**Search over biaxial strain in the (110) plane for a given density in Fe (I4/mmm)**

The aim is to find the biaxial strain in the (110) plane at which the density of Fe (I4/mmm) comes to 9.04 g/cm³, within 0.02 g/cm³, using PBEsol calculations in GPAW. Calculations can be carried out only at the following settings: -3.6, -2.4, -1.2 and 0 %.

The search starts at 0 %, which gives 8.97 g/cm³. Physically, stretching a crystal usually lowers its density. The value so far being too low, the next run uses -2.4 % and produces 9.21 g/cm³. Drawing a straight line through the last two results points to about -0.7 %. At -1.2 %, the nearest setting available, the result is 9.08 g/cm³. The search ends without a match. Settings -1.2 % and 0 % are neighbours, and their results bracket the target of 9.04 g/cm³, yet both fall outside the tolerance. Of the two, -1.2 % comes closest at 9.08 g/cm³. Linear interpolation places the target at about -0.8 %.

All runs described above are listed below in the order in which they were made.

```
strain (%)  density (g/cm³)
0                      8.97
-2.4                   9.21
-1.2                   9.08
```